Finding the biaxial strain in the (0001) plane that gives Sc3GaO6 (R3) the band gap we want

We want the biaxial strain in the (0001) plane at which the band gap of Sc3GaO6 (R3) reaches 4.88 eV, within 0.01 eV, and we find it with r2SCAN calculations in VASP. The settings we can actually compute are -0.5, 0, +0.5 and +1 %, and that is the full list.

The first run, at +0.5 %, gives 4.81 eV. That lands below the target. To see which way to go, we run a second time at 0 % and get 4.88 eV. This one lands close enough to 4.88 eV, inside the tolerance, and the search ends.